### Screening crystals of space group R3m that contain phosphorus for a target band gap

We sought, among 12 crystals of space group R3m that contain phosphorus, a crystal with a band gap of 0.51 eV to within 0.07 eV. Candidates were calculated one after another with r2SCAN using VASP. These calculations were performed on structures relaxed earlier with PBE. For all candidates, the mean atomic mass is known in advance, as listed below.

```
candidate    mean atomic mass (u)
In4Sb2AsP                  101.09
Ga4AsP2N                    53.72
GaInSbP                     84.32
AlIn4As4P                   81.69
Al4InAs2P3                  46.55
Ga3InSb2P2                  78.68
Ga7As3P4                    59.77
CaZnPI                      65.83
AlIn4As3P2                  77.30
Al2Ga3As3P2                 54.98
LuYBiP                     125.96
Ga5As3P2                    63.53
```

For crystals of space group R3m that contain phosphorus, earlier results indicate that the band gap is mostly smaller where the mean atomic mass is higher. The search made use of this relation.

The first candidate, LuYBiP, gives a band gap of 0.00 eV. To raise the result, we selected a crystal with a lower mean atomic mass: In4Sb2AsP, at 101.09 u. Its calculation yields 0.00 eV. As the result falls short of the target, we turned to a crystal with a lower mean atomic mass, namely GaInSbP (84.32 u), which yields 0.00 eV. The value lies below the target. The next candidate, CaZnPI, has a lower mean atomic mass of 65.83 u and gives 1.87 eV. Fitting a straight line to the last two points, the target corresponds to a mean atomic mass near 79.28 u. Ga3InSb2P2, at 78.68 u, is the nearest candidate left and yields 0.00 eV. Linear estimation from the two most recent results points to a mean atomic mass of about 75.18 u. Among the remaining crystals, AlIn4As3P2, with 77.30 u, is closest and gave 0.49 eV. With the tolerance met, this crystal is identified as the one sought.